## Selecting a crystal from crystals that contain niobium by its density

A density of 4.84 g/cm³, within 0.10 g/cm³, is the target. The 9 candidates are crystals that contain niobium, and each is calculated individually with PBEsol in SIESTA 5.4.2.

The mean atomic mass of each candidate is already known and listed below.

| candidate | structure | mean atomic mass (u) |
|---|---|---|
| NaNbO3 | R3c | 33 |
| NbVO4 | I-4m2 | 35 |
| Ta2NbAlCo8 | C2/m | 79 |
| ZrNbN2 | P4/mmm | 53 |
| Ba2TiNbO6 | P4/mmm | 51 |
| ScNbGe2O6 | Amm2 | 38 |
| ZrHfTiNbSi4 | Pm | 65 |
| ScNbSn4 | F222 | 102 |
| Na2TaNbO6 | R3 | 42 |

Earlier results for crystals that contain niobium show that those with a higher mean atomic mass mostly have a higher density. This guides the choice of candidates.

1. The first calculation is for ZrNbN2. It yields a density of 7.86 g/cm³.
2. Since the result is too high, NaNbO3 is chosen next for its lower mean atomic mass of 33 u. It yields 4.55 g/cm³.
3. A straight line through the last two results puts the target at a mean atomic mass of about 35 u. Of the crystals left, NbVO4 comes nearest (35 u) and gives 4.80 g/cm³.

The target was 4.84 g/cm³, and this result lies within the tolerance. This crystal is therefore the one that was sought.